We seek the pressure at which GaAs (wurtzite) has a band gap of 0.39 eV, to within 0.01 eV. The answer comes from PBE calculations run in VASP 6.6.1. Calculations are available only at 0, 0.5, 1 and 2 GPa.

The initial run is made at 0 GPa and gives 0.17 eV. The first run used an extreme setting, and its value was too low. Only settings on one side therefore remain. The next run uses 1 GPa. It gives 0.28 eV. The last two runs define a straight line that meets the target at roughly 2.00 GPa. The setting 2 GPa lies closest to this. It gives 0.39 eV. This lies within the tolerance of the target, and the search ends.